### Screening crystals of space group R-3m for a target formation energy

I looked for a formation energy of -0.32 eV/atom, within 0.07 eV/atom, among 8 crystals of space group R-3m. Each candidate was calculated in turn, using MS0 in VASP 6.6.1.

The table lists the volume per atom of every candidate. These values come from earlier calculations.

| candidate | volume per atom (Å³) |
|---|---|
| TiNiSi4 | 14.61 |
| LaZrN2 | 14.52 |
| TaNiSi4 | 14.63 |
| Mg3Cd2O5 | 10.86 |
| LuZrN2 | 12.55 |
| HfNiSi4 | 15.29 |
| AgBiTe2 | 28.33 |
| YZrN2 | 13.14 |

Among crystals of space group R-3m, a larger volume per atom mostly goes with a higher formation energy. That guides the choice here. I started with TaNiSi4, which gave -0.01 eV/atom. The value was too high, so the next candidate needed a smaller volume per atom. YZrN2 has 13.14 Å³. Its result was -1.86 eV/atom. A straight line through the last two results puts the target at a volume per atom of about 14.38 Å³. Of those left, LaZrN2 comes nearest, at 14.52 Å³. It gave -1.65 eV/atom. The result was below the target. So I went to a larger volume per atom and chose TiNiSi4 (14.61 Å³). That gave -0.18 eV/atom. I stopped the search after four runs. We were aiming at -0.32 eV/atom, and the crystal did not turn up. From the results and the search rule, its volume per atom should be between 14.52 Å³ and 14.61 Å³. There is no untried candidate in that range. The nearest result was for TiNiSi4, at -0.18 eV/atom.